### Searching crystals that contain sodium for a given formation energy

The runs below search 11 crystals that contain sodium for one whose formation energy is −2.59 eV/atom, allowing 0.09 eV/atom either way. Each run covers one candidate and uses SevenNet-l3i5 in SevenNet. Previous calculations provide the mean nearest-neighbour distance of each candidate. They are summarised in the table below.

```
candidate              mean nearest-neighbour distance (Å)
NaS (CsCl type)                                      2.945
NaZr2BiO6 (P4/mmm)                                   2.238
Na3TaS4 (P-43m)                                      2.497
NaAu2N (P4/mmm)                                      2.173
CsNa2Bi (Heusler)                                    3.570
KNa2Cl3 (Immm)                                       2.862
K2NaSbS4 (I-42m)                                     2.661
NaLiSe (half-Heusler)                                2.810
NaBiTe2 (R-3m)                                       3.200
Na2TaNbO6 (R3)                                       2.034
NaAlSiO4 (P6_3)                                      1.763
```

The choice of candidates is guided by earlier results for crystals that contain sodium. In these, a larger mean nearest-neighbour distance has mostly come with a higher formation energy.

1. NaAu2N is calculated first, with a result of 0.31 eV/atom.
2. That is above the target. The next candidate therefore has a smaller mean nearest-neighbour distance: NaAlSiO4, at 1.763 Å, which gives −2.72 eV/atom.
3. To bring the result up, the search picks a crystal with a larger mean nearest-neighbour distance: Na2TaNbO6 (2.034 Å). It gives −2.53 eV/atom.

This is the crystal that was looked for, found after three runs.